This page records a search for the pressure at which the effective electron mass of AlB2N3 (P6_3/mmc) comes to 0.58 mₑ, with a tolerance of 0.01 mₑ. All runs use PBE+D3(BJ) in VASP. The set of possible runs is fixed: 0, 1.5, 3 and 6 GPa.

A first calculation at 1.5 GPa yields 0.62 mₑ.

That is too high, and a single run does not show which way to go, so a second run is made at 0 GPa. It gives 0.73 mₑ.

The last step went the wrong way, so the next run is at 3 GPa, on the other side. It gives 0.55 mₑ.

The search ends without a match. 1.5 GPa and 3 GPa are adjacent settings whose results bracket 0.58 mₑ, yet both fall outside the tolerance. 3 GPa comes closest, giving 0.55 mₑ. Interpolating linearly between them puts the target at roughly 2.4 GPa.